Using PBE in GPAW, I look for the biaxial strain in the (001) plane at which the volume per atom of TiTaSi2 (Cmmm) equals 15.09 Å³, within 0.02 Å³. Keep in mind that the calculations cover just -3, -2, -1 and 0 %. Values in between were not computed.

I start at 0 % and get 15.41 Å³. With the value too high, I look at what we know: stretching a crystal usually gives it more volume. This points me to -2 %, and that run gives 15.09 Å³. This meets the target of 15.09 Å³ within the tolerance, and the search stops.